# A target ionisation energy among films with (11-20) faces

This search covers 12 films with (11-20) faces. The goal is an ionisation energy of 5.6 eV, within 0.1 eV. Each candidate is calculated in turn with PBEsol in VASP. The following values of the band gap were calculated earlier. There is one per candidate.

| candidate | crystal structure | film | band gap (eV) |
|---|---|---|---|
| AlGaSbP(11-20) | P3m1 | 12.3 Å | 0.666 |
| Mg2TeS(11-20) | P3m1 | 8.6 Å | 2.508 |
| CaPbTe2(11-20) | R-3m | 4.5 Å | 2.132 |
| BaTaSbO6(11-20) | P312 | 5.4 Å | 2.520 |
| CaZrNi2Sb2(11-20) | R3m | 4.3 Å | 0.390 |
| AlGaIn2Sb4(11-20) | P3m1 | 6.7 Å | 0.527 |
| HgZnTe2(11-20) | P3m1 | 6.7 Å | 1.547 |
| CdTe(11-20) | wurtzite | 4.6 Å | 2.283 |
| Li2Ga2SeS3(11-20) | – | 8 Å, Se at the surface | 1.935 |
| Y2Al5In3N10(11-20) | – | 8 Å, Y at the surface | 1.460 |
| AlGaAsN(11-20) | P3m1 | 8.8 Å | 0.463 |
| MgPbSeS(11-20) | P-6m2 | 3.9 Å | 2.037 |

Among films with (11-20) faces, a larger band gap usually goes with a higher ionisation energy. The search uses this to pick the next candidate. The first crystal tried is CaZrNi2Sb2(11-20), with an ionisation energy of 3.5 eV. This is too low. So a crystal with a larger band gap is next: CdTe(11-20), with 2.283 eV. It gives 5.6 eV. The result is within the tolerance of the target. This crystal is the answer, found after two runs.